We look for a band gap of 1.14 eV, to within 0.09 eV, among 9 crystals that contain gallium, calculating the candidates one by one with r2SCAN+rVV10 in VASP 6.6.1. The crystal structures had been relaxed with PBEsol before these calculations.

Each candidate comes with a known mean atomic mass, as listed below.

```
candidate	mean atomic mass (u)
Al5GaSb6 (Pm)	77.9
Y2ScAlGaN5 (Cm)	39.0
Al2GaInN4 (Cm)	36.8
Ga2Tl2Bi3Sb (Pm)	162.1
GaCuTeS (R3m)	73.2
Sc2AlGa3PN5 (P3)	35.6
GaInO3 (R3c)	46.5
ScTaGa2As2 (F222)	85.9
Ga2PBr (P4/mmm)	62.6
```

Previous results for crystals that contain gallium point to a simple trend, in which those with a higher mean atomic mass mostly have a smaller band gap. The choice of candidates follows this trend. The first candidate is ScTaGa2As2, and its band gap comes out as 0.00 eV. That is too low, so next comes a crystal with a lower mean atomic mass: Y2ScAlGaN5, whose mean atomic mass is 39.0 u. It gives 1.34 eV. Drawing a straight line through the last two points, we expect the target at a mean atomic mass of roughly 46.0 u. GaInO3, with 46.5 u, is nearest among those left. Its result is 2.35 eV. With GaInO3, the result went away from the target, contrary to the rule of thumb. Clearly the mean atomic mass is not the whole story, but we continue. To bring the result down, we choose Al5GaSb6, whose mean atomic mass is higher at 77.9 u. The calculation gives 1.17 eV. This is the crystal we were looking for, and the search ends here.